Search over strain along [001] under uniaxial stress for a wanted volume per atom of Ni2PtIrSi4 (Pm)

The volume per atom of Ni2PtIrSi4 (Pm) is to reach 13.399 Å³ within 0.005 Å³. The strain along [001] under uniaxial stress needed is found by calculations with r2SCAN in VASP. Only the settings -1, -0.5, 0, +0.5 and +1 % are available for runs.

At +1 % the value is 13.476 Å³.

0 % comes next, because the value is too high and stretching a crystal usually gives it more volume. It yields 13.424 Å³.

A straight line through the last two runs reaches the target at about -0.48 %. The nearest available setting, -0.5 %, gives 13.396 Å³.

The search is complete after three runs, as this result lies within tolerance.

Below are all runs, in the order they were made.

```
strain (%)  volume per atom (Å³)
1                         13.476
0                         13.424
-0.5                      13.396
```